## Tuning the volume per atom of Zn2PCl (P3m1) by biaxial strain in the (0001) plane

Here we look for the biaxial strain in the (0001) plane at which the volume per atom of Zn2PCl (P3m1) equals 21.9 Å³, within 0.1 Å³, based on PBE+D3(BJ) calculations in VASP. Runs are available only at the following settings: -0.75, 0, +0.75 and +1.5 %.

The first calculation is done at +0.75 % and comes out at 22.4 Å³. The value so far is too high. Since stretching a crystal usually gives it more volume, the next setting to try is -0.75 %, and it gives 21.9 Å³. This is close enough to 21.9 Å³, so no further runs are needed.